At which biaxial strain in the (0001) plane does LuYO3 (P3m1) have a minimum direct gap of 4.177 eV? We accept a deviation of 0.006 eV. The calculations use PBE in VASP 6.6.1. Pick the setting from this list: 0, +1.2, +2.4 and +3.6 %. Other values cannot be run.

The search starts at 0 %, with a result of 4.262 eV. The first run used the setting at one end of the range, and its value is too high. Only settings on one side are left. The next run uses +1.2 %. It gives 4.214 eV. A straight line through the last two runs reaches the target at about +2.1 %. The nearest available setting is +2.4 %. It gives 4.176 eV. That meets the target of 4.177 eV. No more runs are needed.